# AlGaSbAs (Pmm2): choosing the strain along [100] under uniaxial stress to obtain a given mean nearest-neighbour distance

For AlGaSbAs (Pmm2), the aim is a mean nearest-neighbour distance of 2.5489 Å, within 0.0010 Å, and the quantity to be varied is the strain along [100] under uniaxial stress. The calculations were carried out at the PBE level in GPAW 26.7.0. Calculations are, however, available only at -2, -1, 0, +1 and +2 %, so the answer must be drawn from these settings alone.

We begin at 0 %, which gives 2.5595 Å.

-2 % is the setting taken next. The reasoning is straightforward: the value is at present too high, and stretching a crystal usually moves its atoms apart. At -2 % the calculation gives 2.5461 Å.

As the target is bracketed by -2 % and 0 %, the next point is taken at -1 %, within that interval, giving 2.5527 Å.

The available settings do not permit the target to be met. The results for -2 % and -1 %, which are neighbours, lie on either side of 2.5489 Å, yet each misses it by more than the tolerance. -2 % gives the closest value, 2.5461 Å. A straight line between the two results crosses the target at around -1.6 %.